Search over biaxial strain in the (100) plane for a target minimum direct gap of GeO2 (rutile)

The aim was to find the biaxial strain in the (100) plane at which the minimum direct gap of GeO2 (rutile) reached 2.383 eV, within 0.030 eV. This was answered with r2SCAN calculations in VASP. Runs were possible only at the following settings: -1, 0, +1 and +2 %.

The search began at +2 %, which gave 2.077 eV. With the first run already at the end of the available settings and its result too low, only one side was left to search. The run at +1 % followed and gave 2.232 eV. A straight line through the last two runs reached the target at about 0.0 %. The nearest setting available, 0 %, gave 2.402 eV. That met the target of 2.383 eV within the tolerance, so the search stopped.